**Finding the biaxial strain in the (100) plane that gives BaTiO3 (P4mm) a chosen in-plane stress**

For BaTiO3 (P4mm), the in-plane stress should reach -2.5 GPa, within 0.2 GPa. The task is to find the biaxial strain in the (100) plane at which this happens. Each run is an r2SCAN+SOC calculation in the unnamed plane-wave code. We were limited to runs at -1, -0.5, +0.5 and +1 %.

At -0.5 %, the first run gives -1.2 GPa. So far the result is too high. Since more stretching needs more tensile stress, the next setting should be -1 %. The run with -1 % gives -2.5 GPa. This is within the tolerance. The search is complete.